Matching a wanted maximum zone-centre phonon frequency without LO shift within crystals of space group Pmmm

One candidate at a time, PBE calculations in CP2K give the maximum zone-centre phonon frequency without LO shift of 13 crystals of space group Pmmm, until one reaches 111.18 cm⁻¹ within 9.00 cm⁻¹.

Each candidate's mean atomic mass is already available, as listed here.

| candidate | mean atomic mass (u) |
|---|---|
| HfVSi2 | 71 |
| AlCuIr | 94 |
| TiNbSi2 | 49 |
| CsKPdBr4 | 85 |
| ZnAl6Pd | 42 |
| Ti2NbVSi4 | 44 |
| Cs2Pb2I3Br3 | 130 |
| BaSrGa4 | 84 |
| TiTaSi2 | 71 |
| TiAlCoMo | 57 |
| TiVSi2 | 39 |
| Si3GeO8 | 24 |
| TiCoCuPt | 91 |

Among crystals of space group Pmmm, a higher mean atomic mass has mostly gone with a lower maximum zone-centre phonon frequency without LO shift in earlier results, and the search uses this.

We begin with ZnAl6Pd. Its maximum zone-centre phonon frequency without LO shift comes out as 324.32 cm⁻¹. Too high. The next candidate should have a higher mean atomic mass, so we take HfVSi2 (71 u). Its result is 382.73 cm⁻¹. For HfVSi2 the value went the wrong way, although the rule of thumb suggested otherwise. The mean atomic mass alone does not decide the outcome. To lower the result, we choose Cs2Pb2I3Br3, whose mean atomic mass of 130 u is higher. The calculation gives 108.29 cm⁻¹. The search stops here, since this crystal meets the requirement. It took three runs.